MgPbS2 (R3m): finding the pressure that gives the wanted minimum direct gap

At which pressure does the minimum direct gap of MgPbS2 (R3m) come to 1.358 eV, within 0.010 eV? We run LDA calculations in VASP to find out. At present the workflow accepts just the settings 0, 2, 4, 6 and 8 GPa.

The first run, at 2 GPa, gives 1.535 eV. Since the value is too high and one point gives no direction, we make a second run at 4 GPa. It yields 1.484 eV. By a linear estimate, the target lies at about 8.9 GPa. The run at 8 GPa, the nearest available setting, gives 1.362 eV. The value is close enough to 1.358 eV, so no further runs follow.